For SnO2 (rutile), the strain along [001] under uniaxial stress that gives a transverse strain of 0.17 %, within 0.04 %, is sought here with PBEsol in Quantum ESPRESSO 7.5. Calculations can be carried out only at the following settings: -1, -0.5, +0.5 and +1 %.

A first run at -1 % yields 0.37 %. Because a crystal that is stretched in one direction usually shrinks across it, a value that is too high indicates which side to search next. The choice is -0.5 %, giving 0.19 %. That result lies within the tolerance, so the search stops here after two runs.